Calculations with PET-OMat-S in UPET were used to find the biaxial strain in the (0001) plane that brought the strain normal to the plane of LiNiO2 (R-3m) to -0.93 %, within 0.09 %. We could run the calculations at -1.6, -0.8, +0.8 and +1.6 %, and at no other settings.

Run 1 was made at +0.8 % and gave -0.46 %.

So far the result was too high. It is known that a crystal that is stretched in a plane usually gets thinner across it. On that basis +1.6 % was chosen next. It gave -0.91 %. The search ended here, since the result was inside the tolerance. Total: two runs.